## Finding the pressure that gives Al12CuRu (Amm2) a set volume per atom

VASP calculations with PBEsol guide the search. The target is a volume per atom of 14.9 Å³ for Al12CuRu (Amm2), within 0.1 Å³. We vary the pressure. We restrict the search to the settings we can compute, which are 0, 2.5, 5 and 10 GPa.

We start at 0 GPa. The result is 15.6 Å³. Here pressure lowers the volume per atom. Our result is too high, so 2.5 GPa is the sensible next step. It yields 15.3 Å³.

Fit a straight line to the last two points. It predicts the target at about 5.8 GPa. At 5 GPa, the nearest setting, we obtain 14.9 Å³. This lies within the tolerance of the target, so the search ends.